The density of Mg2FeH6 (Fm-3m) depends on the pressure, and LDA runs in ABINIT 10.8.3 are used to find where it reaches 3.484 g/cm³, within 0.030 g/cm³. Only the settings 0, 5, 10 and 20 GPa are supported for runs.

The search starts at 0 GPa, where the result is 2.961 g/cm³.

5 GPa is chosen next because the value is too low and pressure raises the density. The calculation returns 3.117 g/cm³.

A straight line through the last two runs reaches the target at about 16.8 GPa. The nearest available setting is 20 GPa, which gives 3.491 g/cm³.

With this result inside the tolerance, the workflow finishes after three runs.